The aim is to find the biaxial strain in the (001) plane at which HfNbGe4 (F222) has an in-plane stress of −3.006 GPa (within 0.700 GPa), using PET-MAD-S 1.6 calculations carried out with UPET 0.3.1. Only the settings -3, -1.5, +1.5 and +3 % were accessible in the calculations.

The search begins at +1.5 %, where the result is 2.867 GPa. The value obtained so far is too high. Since more stretching needs more tensile stress, the next run uses −1.5 %, which gives −3.482 GPa.

The result meets the target of −3.006 GPa within the tolerance, which ends the search. By interpolation, the setting that gives exactly −3.006 GPa is close to −1.28 %.